At which pressure does the shortest interatomic distance of TiSi (Pnma) reach 2.376 Å, within 0.003 Å? I answered this with PBE calculations in the unnamed plane-wave code. The only settings available for runs are -2, -1, 0, 0.3, 0.7, 1.5, 3, 5, 7.5 and 10 GPa.

The first run, at 0 GPa, gives 2.407 Å. The result so far is too high. Since pressure usually brings the atoms closer together, I moved to 0.7 GPa, which gives 2.404 Å.

From a linear estimate over the last two runs, the target should be near 7.23 GPa. The nearest setting I can use is 7.5 GPa: 2.375 Å. This lies within the tolerance, which ends the search after three runs.